We determine the biaxial strain in the (100) plane at which the density of GaIn7Sb2As6 (Pm) reaches 5.655 g/cm³, within 0.008 g/cm³, using PBEsol calculations in VASP. Calculations are available only at -0.8, 0, +0.8 and +1.6 %.

We begin at 0 %, which gives 5.603 g/cm³.

It is known that stretching a crystal usually lowers its density. As the result was too low, the search moved to -0.8 % and obtained 5.659 g/cm³. With this, the search for 5.655 g/cm³ is complete after two runs.